This entry searches 8 crystals that contain oxygen for one with a band gap of 2.21 eV, allowing 0.10 eV. I calculate candidates in turn with PBE, using GPAW. The structures used here come from earlier relaxations with PBEsol. Each candidate's mean atomic mass is already available and appears in the table below.

\begin{tabular}{lrr}
\hline
candidate & structure & mean atomic mass (u) \\
\hline
Na3TaNb2O9 & Cm & 39 \\
NaLaTiSnO6 & P4/mmm & 42 \\
SrHfCuO4 & I4mm & 56 \\
Pb2O3 & Cmcm & 92 \\
HfNb3O8 & Pmmm & 49 \\
SO2 & P4\_32\_12 & 21 \\
LiTaGeO5 & C2/c & 43 \\
Cu2PtO2 & C2/c & 71 \\
\hline
\end{tabular}

For crystals that contain oxygen, those whose mean atomic mass is higher have mostly had a band gap that is smaller, according to earlier results. That guides which candidate comes next.

First candidate: SrHfCuO4, with a band gap of 0.00 eV.

That is too low, so the next candidate should have a lower mean atomic mass: SO2, with 21 u. It gives 2.71 eV.

The result is above the target. I turn to a crystal with a higher mean atomic mass, Na3TaNb2O9 (39 u), which gives 2.18 eV.

That matches the target of 2.21 eV, and the search stops after three runs.